### The volume per atom of B2PN (Pmm2) as a function of pressure

In this example, runs with rev-vdW-DF2 in VASP 6.6.1 are made at different settings of pressure until the volume per atom of B2PN (Pmm2) lies within 0.030 Å³ of 11.947 Å³. The admissible settings are 0, 0.5, 1 and 1.5 GPa, and no values between them are computed.

A first calculation at 0 GPa gives 12.443 Å³. The value so far is too high. Since pressure lowers the volume per atom, the next setting is 0.5 GPa, which gives 12.231 Å³. From a linear estimate based on the last two runs, the target should be reached at roughly 1.17 GPa. The nearest available setting is 1 GPa, so the next run is made there. It gives 12.051 Å³. A linear estimate gives about 1.29 GPa. The next run uses the nearest available setting, 1.5 GPa, and yields 11.890 Å³. The search ends without a match. Between the neighbouring settings 1 GPa and 1.5 GPa the result passes the target of 11.947 Å³, yet both results lie outside the tolerance. 1.5 GPa comes closest, at 11.890 Å³. Linear interpolation puts the target at about 1.32 GPa.